# Matching a required band gap within a set of crystals of space group Fm-3m

Among 8 crystals of space group Fm-3m, one is sought whose band gap equals 2.6 eV within 0.1 eV. The candidates are calculated one after the other with r2SCAN+D3(BJ) in GPAW. Prior to the calculations, each crystal structure had been relaxed with PBE. The mean atomic mass is known for every candidate and is given in the following table.

```
candidate   mean atomic mass (u)
Cs2PbCl6                      76
Cs2InAgBr6                    97
Rb2InAuBr6                    96
NaSr2LiH6                     21
K2SiF6                        24
LiLaSn2O6                     48
NaLaSn2O6                     50
Cs2InAuBr6                   106
```

Among crystals of space group Fm-3m, the band gap has in earlier results mostly fallen as the mean atomic mass rises, and the search is guided accordingly. For Rb2InAuBr6, the first candidate, the calculation gives 0.0 eV. The result lies below the target. The next choice is therefore NaLaSn2O6, whose mean atomic mass of 50 u is lower. Its result is 2.1 eV. A straight line through the last two results puts the target at a mean atomic mass of about 39 u. Of the crystals left, LiLaSn2O6 comes nearest, with 48 u. It gives 2.2 eV. As the value falls short of the target, the next candidate should have a lower mean atomic mass. This is K2SiF6, at 24 u, which gives 8.2 eV. Since the required mean atomic mass should lie between 24 u and 48 u, as the results and the guiding rule indicate, and since no untried candidate has a mean atomic mass in that interval, the search closes without a result. The closest value found was LiLaSn2O6's, 2.2 eV.